Goal: the biaxial strain in the (001) plane at which the band gap of KMgF3 (cubic perovskite) reaches 7.056 eV, within 0.020 eV. Calculations with PBEsol in VASP 6.6.1 answer this. Calculations can be run at -1.6, -0.8, 0, +0.8 and +1.6 % and at no other settings.

The first result, at -0.8 %, is 7.206 eV. This is too high, and one run does not show which way to go, so a second run follows at +0.8 %. It gives 7.043 eV. With 7.043 eV at +0.8 %, the target is met after two runs. Interpolated between runs, exactly 7.056 eV corresponds to about +0.672 %.